Among 10 crystals of space group Imm2 that contain oxygen, the target is a Young's modulus of 159 GPa to within 7 GPa. Calculations use SevenNet-0 in SevenNet and treat one candidate at a time.

Earlier calculations already provide the volume per atom for each candidate. These values are:

```json
[
  {"candidate": "HfTiSiGeO8", "volume per atom (Å³)": 10.26},
  {"candidate": "YNbO4", "volume per atom (Å³)": 22.77},
  {"candidate": "TiNbO4", "volume per atom (Å³)": 18.64},
  {"candidate": "SrRu2PbO6", "volume per atom (Å³)": 12.61},
  {"candidate": "NaLaSn2O6", "volume per atom (Å³)": 13.32},
  {"candidate": "ScTa2GaO8", "volume per atom (Å³)": 11.71},
  {"candidate": "AlGaCu2O4", "volume per atom (Å³)": 10.80},
  {"candidate": "BaRu2SnO6", "volume per atom (Å³)": 13.27},
  {"candidate": "Mg2Zn3O5", "volume per atom (Å³)": 12.38},
  {"candidate": "Nb2VSnO8", "volume per atom (Å³)": 12.23}
]
```

Within crystals of space group Imm2 that contain oxygen, earlier results link a larger volume per atom to a lower Young's modulus in most cases. Candidates are chosen with this in mind.

1. We start with BaRu2SnO6: 102 GPa.
2. Below target, so the search moves to HfTiSiGeO8, with a smaller volume per atom (10.26 Å³), and obtains 291 GPa.
3. From a straight line through the last two points, the target lies at a volume per atom of about 12.36 Å³, so Mg2Zn3O5, the nearest remaining candidate at 12.38 Å³, is next and gives 111 GPa.
4. Linear estimate from the last two results: a volume per atom of about 11.81 Å³. Nearest remaining candidate: ScTa2GaO8 (11.71 Å³). Result: 224 GPa.
5. To bring the value down, Nb2VSnO8 is chosen for its larger volume per atom of 12.23 Å³. It yields 156 GPa.

This value matches the target of 159 GPa within the tolerance, so the search ends with this crystal.